The study searches 12 crystals that contain sulfur for one with a minimum direct gap of 2.056 eV, within 0.080 eV. We compute the minimum direct gap for one candidate after another, using WC in GPAW 26.7.0. The structures come from a prior relaxation with PBE.

The known mean atomic mass of all candidates appears in the table below.

| candidate | mean atomic mass (u) |
|---|---|
| Zn6Te5S (Cm) | 88.5 |
| Ba2Ti2SO5 (Pmm2) | 48.2 |
| Pb2SeS (P4/mmm) | 131.4 |
| Ba2Hf2SO5 (Pmmm) | 74.4 |
| Ge2Bi2Te4S (Cm) | 122.9 |
| Sc2GeTe3S (Imm2) | 82.5 |
| Ga2TeS2 (I4_1md) | 66.2 |
| TiSn3S8 (R-3m) | 55.0 |
| ZnCd2SeS2 (P3m1) | 72.2 |
| Mg6Te5S (Cm) | 68.0 |
| CaSO4 (F-43m) | 22.7 |
| Li3PSe2S2 (P-42_1m) | 34.2 |

Among crystals that contain sulfur, a higher mean atomic mass mostly goes with a smaller minimum direct gap, according to earlier results. The search uses this to pick the next candidate. The search starts with ZnCd2SeS2 and yields 0.460 eV. The result falls short of the target. We therefore pick Li3PSe2S2, whose mean atomic mass is lower at 34.2 u, and obtain 2.085 eV. That matches the target of 2.056 eV, and the search stops after two runs.